The target was a density of 11.91 g/cm³ for HfRuP (P-62m), with a tolerance of 0.02 g/cm³, and the setting to find was the biaxial strain in the (11-20) plane. All runs used PET-MAD-S 1.6 in UPET 0.3.1. I was limited to runs at -3, -2, -1 and 0 %, so no intermediate settings were tried.

Starting at -1 %, I got 11.64 g/cm³.

Since stretching a crystal usually lowers its density and the current value was too low, the next run went to -3 %. That run gave 11.90 g/cm³.

That matched the target of 11.91 g/cm³ within the tolerance, so I stopped.